**Finding the pressure that gives TiTaAl3Co3 (Pmm2) a target density**

This workflow looks for the pressure that brings the density of TiTaAl3Co3 (Pmm2) to 7.753 g/cm³, with a tolerance of 0.010 g/cm³. The calculations use PBEsol in VASP 6.6.1. The set of settings for which runs can be carried out is fixed to 0, 1.5, 3, 4.5 and 6 GPa.

At 0 GPa, the first calculation gives 7.624 g/cm³. The current result is too low. Since pressure raises the density, the next setting is chosen on the side that corrects this, which is 1.5 GPa. It gives 7.689 g/cm³. A linear estimate from the last two results places the target near 3.0 GPa. The next run is therefore at 3 GPa, the closest setting available, and it gives 7.753 g/cm³. This result is within the tolerance, so the search ends here.